# On the choice of biaxial strain in the (001) plane for a specified mean nearest-neighbour distance in LaCd2Ru2B (P4/mmm)

This section determines, by calculation with optB88-vdW in CP2K 2026.2, the biaxial strain in the (001) plane that gives LaCd2Ru2B (P4/mmm) a mean nearest-neighbour distance of 2.5237 Å to within 0.0010 Å. At settings other than 0, +1.5, +3 and +4.5 %, no runs could be done.

At 0 %, the first calculation yields 2.4968 Å. The current result is too low, and stretching a crystal usually moves its atoms apart. This fixes the side on which the next setting is chosen. At +3 % the calculation gives 2.5147 Å. A linear estimate from the last two results places the target near +4.5 %. The run is made at +4.5 %, the closest available setting, and yields 2.5235 Å. With this value the tolerance is met, and the search is complete.